## Searching among crystals that contain magnesium for a target band gap

Among 11 crystals that contain magnesium, we search for one with a band gap of 1.712 eV within 0.100 eV, calculating each candidate separately with PBEsol in GPAW 26.7.0.

Earlier calculations give the following values of mean nearest-neighbour distance for the candidates.

| candidate | structure | mean nearest-neighbour distance (Å) |
|---|---|---|
| LiMg2Pt | Heusler | 2.760 |
| Mg5ZnTe6 | P31m | 2.719 |
| Mg2Zn2TeSe3 | Pm | 2.494 |
| Mg2HgAs2 | P3m1 | 2.722 |
| MgCd3TeSe2S | Pm | 2.567 |
| Mg2Sn2Te3S | Pmmm | 2.914 |
| MgBeCd2Se4 | Pmm2 | 2.417 |
| BaMgSO | R3m | 2.547 |
| Sr2MgWO6 | P4/mbm | 2.051 |
| MgZn2O3 | Immm | 2.116 |
| CaMg2P2O8 | R3m | 1.675 |

For crystals that contain magnesium, earlier results show that a larger mean nearest-neighbour distance mostly goes with a smaller band gap, and the choice of candidates followed this trend. For the first candidate, Mg2Sn2Te3S, the result is 0.000 eV. The value lies below the target. The next candidate, MgBeCd2Se4, has a smaller mean nearest-neighbour distance of 2.417 Å and gives 1.398 eV. Since the value is too low, the next candidate is MgZn2O3, with a smaller mean nearest-neighbour distance of 2.116 Å. Its result is 1.665 eV. The search stopped here, since this crystal gives the required value within the tolerance.